At which pressure does the change in volume per atom of LaCoO3 (cubic perovskite) come to -4.611 %, within 0.200 %? The following runs with MACE-MPA-0 in MACE 0.3.16 settle this. In this workflow the setting can take the values 2.5, 5, 7.5 and 10 GPa and nothing in between.

We start at 5 GPa and obtain -3.246 %. The value is too high. With only one run we cannot tell the direction, so we try 2.5 GPa next and get -1.691 %.

Fitting a straight line to the last two runs places the target at about 7.2 GPa. We take 7.5 GPa, the nearest available setting, which yields -4.648 %. This meets the target within the tolerance, and the search is complete after three runs.